# Looking among crystals that contain nitrogen for one with the wanted minimum direct gap

Which of these 14 crystals that contain nitrogen has a minimum direct gap of 4.7 eV, within 0.1 eV? To find out, I calculate the minimum direct gap for one candidate at a time with rSCAN in GPAW 26.7.0. The relaxation of the structures was done separately, with PBEsol, before these calculations. We already know the mean atomic mass of all the candidates. They are listed here:

| candidate | structure | mean atomic mass (u) |
|---|---|---|
| NaSbN2 | R-3m | 43.19 |
| YSc4GaN6 | P4mm | 35.21 |
| Al4GaInN6 | Cm | 31.38 |
| ScInN2 | P-4m2 | 46.95 |
| LuAlN2 | P4/mmm | 57.49 |
| Sc5AlN6 | P-6m2 | 27.98 |
| YGaN2 | P3m1 | 46.66 |
| YAl4BN6 | P3m1 | 24.31 |
| MgGeN2 | R3m | 31.24 |
| Al2BN3 | P3m1 | 17.80 |
| Al2GaInN4 | P-42m | 36.82 |
| Si3N4 | Fd-3m | 20.04 |
| InAlN2 | R3m | 42.45 |
| GaAlN2 | P4/mmm | 31.18 |

In earlier results for crystals that contain nitrogen, the ones with a higher mean atomic mass were mostly the ones whose minimum direct gap was smaller, and that guided the order of the search.

The first calculation, for InAlN2, gave 1.2 eV. The value is too low, so the next choice was Al2BN3, whose mean atomic mass is lower at 17.80 u. It came out at 4.7 eV. That matches the target of 4.7 eV within the tolerance, so this is the crystal I was looking for. It took two runs to find it.